## Tuning the density of ZrHfN2 (P4/mmm) by strain along [110] under uniaxial stress

At which strain along [110] under uniaxial stress does the density of ZrHfN2 (P4/mmm) equal 10.419 g/cm³, within 0.004 g/cm³? SevenNet-l3i5 calculations in SevenNet are used to answer this. Runs are available at -1.5, -1, -0.5 and 0 % and at no intermediate or further settings.

Starting at 0 %, the calculated value is 10.335 g/cm³. So far the result is too low. From physics, stretching a crystal usually lowers its density. Accordingly, -0.5 % was run next, and it gave 10.364 g/cm³. Drawing a straight line through the last two points puts the target near -1.45 %. The run at -1.5 %, the nearest available setting, gives 10.421 g/cm³. This meets the target within the tolerance. The search stops here, with three runs made in total.